# Selection of a crystal with a required formation energy from crystals of space group Pm that contain selenium

From a set of 11 crystals of space group Pm that contain selenium, a crystal with a formation energy of -0.4923 eV/atom (tolerance 0.0400 eV/atom) is sought. The calculations are carried out with PBE+D3(BJ) in GPAW, for one candidate at a time. For all candidates, the mean atomic mass is available in advance, as shown below.

```json
[
  {"candidate": "TaSnSeS3", "mean atomic mass (u)": 79},
  {"candidate": "TiW2MoTe3Se4S", "mean atomic mass (u)": 104},
  {"candidate": "TaMo3Te3Se5", "mean atomic mass (u)": 104},
  {"candidate": "ZrTiSe2S2", "mean atomic mass (u)": 60},
  {"candidate": "ZrTiSeS5", "mean atomic mass (u)": 47},
  {"candidate": "HfW3Te3Se5", "mean atomic mass (u)": 126},
  {"candidate": "Re2W2TeSe7", "mean atomic mass (u)": 118},
  {"candidate": "Sc3SbTe3Se3", "mean atomic mass (u)": 88},
  {"candidate": "TaWSeS3", "mean atomic mass (u)": 90},
  {"candidate": "ZrHfSe3S", "mean atomic mass (u)": 90},
  {"candidate": "Pt4TeSe4S3", "mean atomic mass (u)": 110}
]
```

The search is guided by earlier results for crystals of space group Pm that contain selenium: in these, a higher mean atomic mass is mostly accompanied by a higher formation energy.

Calculated first, ZrTiSe2S2 gives a formation energy of -1.3822 eV/atom. This lies below the target. With its higher mean atomic mass of 110 u, Pt4TeSe4S3 is calculated next and gives -0.3938 eV/atom. That is too high, so the next candidate has a lower mean atomic mass: TaMo3Te3Se5, at 104 u. It gives -0.5277 eV/atom. The result is within the tolerance, and the search ends with this crystal.